Which of the 13 crystals of space group R3m has a Fermi velocity of 7.03 ×10⁵ m/s, within 0.20 ×10⁵ m/s? To answer this, candidates were calculated one after another with LDA in GPAW. Structural relaxation had been performed separately, using PBEsol, before the properties were calculated.

Below, the candidates are listed together with their previously known mean atomic mass.

| candidate | mean atomic mass (u) |
|---|---|
| SiSn2C | 69.38 |
| WMoC | 97.27 |
| TiCrCN | 31.47 |
| PdSnSb2 | 117.16 |
| RuWC | 98.97 |
| GeSnPb2 | 151.44 |
| KTiPBr | 49.46 |
| NbCrCN | 42.73 |
| KTiSe2 | 61.23 |
| VAgS2 | 55.73 |
| TiVCN | 31.21 |
| YAuSeO | 95.21 |
| CrAgTeSe | 91.61 |

For crystals of space group R3m, previous calculations indicate that those with a higher mean atomic mass mostly also have a higher Fermi velocity, and the next candidate was chosen on this basis.

1. The initial candidate was TiCrCN, whose Fermi velocity came out at 2.06 ×10⁵ m/s.
2. Since the value was too low, PdSnSb2 was calculated next, its mean atomic mass of 117.16 u being higher. The result was 6.98 ×10⁵ m/s.

This crystal thus satisfies the target of 7.03 ×10⁵ m/s and concludes the search.